The target is a transverse strain of 1.439 % for BaSrTi2O6 (Pm), within 0.100 %. We calculate with PBE in GPAW to locate the strain along [100] under uniaxial stress that gives it. Runs are available at -3, -1.5, +1.5 and +3 % and at no other setting.

A first calculation at −1.5 % gives 0.647 %.

With the value too low, the study turns to the side that the physics favours, because a crystal that is stretched in one direction usually shrinks across it. It runs −3 % and obtains 1.381 %. That meets the target of 1.439 % within the tolerance, and the search stops after two runs.